### Si5C7 (Cm): choosing the share of Si replaced by Ge to reach a given volume per atom

To find the share of Si replaced by Ge that gives Si5C7 (Cm) a volume per atom of 10.38 Å³ within 0.09 Å³, I ran a series of PBEsol calculations with the unnamed plane-wave code. I could run the calculations only at the following settings: 0, 40, 60, 80 and 100 %.

At 40 %, the first calculation yielded 11.21 Å³. The result lay above the target, and with only one run the direction was unclear. A run at 80 % gave 11.83 Å³.

That step took the value away from the target. The next run was at 0 %, on the opposite side, and gave 10.44 Å³. Since this value lies within the tolerance, no further runs were needed, and the search took three runs in total.

I list the runs here in the order in which they were performed.

```
share replaced (%),volume per atom (Å³)
40,11.21
80,11.83
0,10.44
```